Formation energy among crystals that contain lanthanum

Among 13 crystals that contain lanthanum, which has a formation energy of −1.309 eV/atom, within 0.100 eV/atom? We calculate the formation energy for one candidate after another with PBEsol in Quantum ESPRESSO. Values of mean nearest-neighbour distance for the candidates, known from earlier calculations, are given in the table.

```
candidate	mean nearest-neighbour distance (Å)
NaLaTe2 (R-3m)	3.21
LaYTaNbO8 (C2)	1.97
La2CCl (R-3m)	2.74
LaYScAlO6 (R3)	2.02
La2FeCoSi2 (P-4m2)	2.54
La2FeBiO6 (R-3)	2.12
Li2La2Ge3 (Cmcm)	2.73
La2MgGeO6 (P4/mmm)	2.03
La2BiN (P4/nmm)	2.60
NaLaTi2Se6 (P4/mmm)	2.65
LaFeO3 (R-3c)	2.04
SrLa2FeO6 (R-3)	2.04
LaAl3 (P6_3/mmc)	2.86
```

For crystals that contain lanthanum, earlier results indicate that the formation energy is mostly higher where the mean nearest-neighbour distance is larger. The choice of candidates follows this trend. We begin with La2MgGeO6 and obtain −2.846 eV/atom. This is too low, so a crystal with a larger mean nearest-neighbour distance is tried next: NaLaTi2Se6, whose mean nearest-neighbour distance is 2.65 Å. It gives −1.156 eV/atom. A linear estimate based on the last two runs points to a mean nearest-neighbour distance of about 2.59 Å. La2BiN, at 2.60 Å, is the nearest remaining choice and gives −1.331 eV/atom. This crystal is the one sought, and the search ends.